### Which of the crystals of three elements has the wanted volume per atom?

Out of 11 crystals of three elements, which one has a volume per atom of 29.667 Å³ (within 0.800 Å³)? To find out, we calculated the volume per atom for the candidates one after the other, using PET-OMat-S in UPET. To guide the search, the table shows the known mean atomic mass of each candidate.

```
candidate              mean atomic mass (u)
MgAgSb (half-Heusler)                  84.6
Na2VO3 (Cmc2_1)                        24.2
TiNb7N8 (P2/m)                         50.6
RbB2C6 (Amm2)                          19.9
SnPb5Se6 (P2/m)                       135.7
InCuAg (P3m1)                          95.4
InNi2Bi (Pmn2_1)                      110.3
Zr2GaSi3 (C2/m)                        56.1
CoRuB (Fmmm)                           56.9
Zr3HfO8 (C2/m)                         48.3
Hg3Te2S (P3m1)                        148.2
```

Previous results for crystals of three elements suggest that the mean atomic mass and the volume per atom tend to rise together: a higher mean atomic mass mostly means a larger volume per atom. We let this guide our choice. First we calculated TiNb7N8: 10.895 Å³. The result is too low. Hg3Te2S, with a mean atomic mass of 148.2 u, is a candidate with a higher mean atomic mass, and it gives 33.554 Å³. Drawing a straight line through the two latest results, we expect the target near a mean atomic mass of 131.5 u. The closest remaining candidate is SnPb5Se6 at 135.7 u, which gives 29.668 Å³. This matches 29.667 Å³ within the tolerance, so the search is over.